# KYS2 (R-3m): adjusting the biaxial strain in the (0001) plane to match a given in-plane stress

In this exercise we ask at which biaxial strain in the (0001) plane the in-plane stress of KYS2 (R-3m) reaches -3.46 GPa, within 0.30 GPa. We answer it with PET-OMat-S calculations in UPET. The available settings are limited to -3, -1.5, +1.5 and +3 %.

We start at -1.5 %. The result is -1.57 GPa. The current value is too high, and more stretching needs more tensile stress. Both together point to -3 % as the next setting. Running it gives -3.27 GPa. This is within the tolerance, so the search ends here.